Searching among crystals of space group Pnma for a chosen linear thermal expansion coefficient at 300 K

The task is to pick, from 12 crystals of space group Pnma, a crystal with a linear thermal expansion coefficient at 300 K of 5.8 ×10⁻⁶/K within 0.4 ×10⁻⁶/K. We calculate the linear thermal expansion coefficient at 300 K with PBEsol in VASP 6.6.1, one candidate at a time.

Earlier calculations give the shear modulus for every candidate, as listed in the following table.

```json
[
  {"candidate": "HfRuSi", "shear modulus (GPa)": 90.5},
  {"candidate": "CuAsS", "shear modulus (GPa)": 31.3},
  {"candidate": "NiB", "shear modulus (GPa)": 121.4},
  {"candidate": "TaPtSi", "shear modulus (GPa)": 83.3},
  {"candidate": "HfWSi", "shear modulus (GPa)": 115.3},
  {"candidate": "BaH2", "shear modulus (GPa)": 16.8},
  {"candidate": "BaCl2", "shear modulus (GPa)": 12.6},
  {"candidate": "LaSi", "shear modulus (GPa)": 42.3},
  {"candidate": "HfNiSi", "shear modulus (GPa)": 112.2},
  {"candidate": "LaGe", "shear modulus (GPa)": 41.0},
  {"candidate": "ZrPdSi", "shear modulus (GPa)": 99.7},
  {"candidate": "Ba2Si", "shear modulus (GPa)": 13.2}
]
```

For crystals of space group Pnma, a higher shear modulus mostly goes with a smaller linear thermal expansion coefficient at 300 K, as earlier results show. We use this to choose among the candidates.

We begin with Ba2Si, which gives 15.6 ×10⁻⁶/K. Being above the target, this points to a higher shear modulus, so we try TaPtSi at 83.3 GPa. It yields 7.9 ×10⁻⁶/K. Joining the two most recent results by a straight line, the target should lie at a shear modulus of roughly 102.4 GPa. We therefore try ZrPdSi (99.7 GPa) and obtain 7.9 ×10⁻⁶/K. The result is too high. Following the rule of thumb, we pick HfWSi, which has a higher shear modulus of 115.3 GPa, and obtain 5.9 ×10⁻⁶/K. That settles the search: this crystal is the one that was looked for.